At which pressure does the lattice parameter b of Sn6SeS5 (Amm2) reach 4.041 Å, within 0.002 Å? This was determined with PET-OMAD-S calculations in UPET 0.3.1. Runs are restricted to 0, 0.5, 1 and 2 GPa.

The first run, at 0 GPa, gives 4.065 Å.
So far the result is too high, and pressure usually shortens the lattice parameters. The search therefore moves to 0.5 GPa, where the value is 4.053 Å.
A straight line through the last two runs reaches the target at about 1.00 GPa. The nearest available setting is 1 GPa, which gives 4.042 Å.
That is close enough to 4.041 Å, and the search concludes after three runs.